Selection among crystals of space group R32 that contain oxygen by elastic constant C12

The aim is to identify which of 10 crystals of space group R32 that contain oxygen has an elastic constant C12 of 141.54 GPa, within 5.00 GPa. The elastic constant C12 is calculated for one candidate at a time, using PET-OMat-S in UPET.

Values of the mean nearest-neighbour distance from earlier calculations are available for each candidate and are shown in the table below.

```
candidate	mean nearest-neighbour distance (Å)
Mn3Au3O8	2.01
LiCrC2O6	1.47
Fe3Au3O8	1.99
LiTiC2O6	1.47
SiO2	1.63
SnO2	1.96
Co3Au3O8	1.96
CrCoO3	1.94
GeO2	1.76
LaTi2PbO6	2.11
```

The selection of candidates is guided by earlier results for crystals of space group R32 that contain oxygen, in which a larger mean nearest-neighbour distance mostly goes with a higher elastic constant C12.

1. Starting with SnO2, the result obtained is 12.37 GPa.
2. This is too low, so a crystal with a larger mean nearest-neighbour distance is chosen next: LaTi2PbO6, with a mean nearest-neighbour distance of 2.11 Å. It gives 169.44 GPa.
3. From the last two results, a linear estimate indicates a mean nearest-neighbour distance of approximately 2.08 Å. The next candidate is therefore Mn3Au3O8 (2.01 Å), with the result 125.68 GPa.

After three runs, the workflow stops with no result in the required range. The selection rule, applied to the values computed so far, indicates a mean nearest-neighbour distance between 2.01 Å and 2.11 Å for the wanted crystal. None of the candidates not yet computed lies in this range. The value closest to it is 125.68 GPa, obtained for Mn3Au3O8.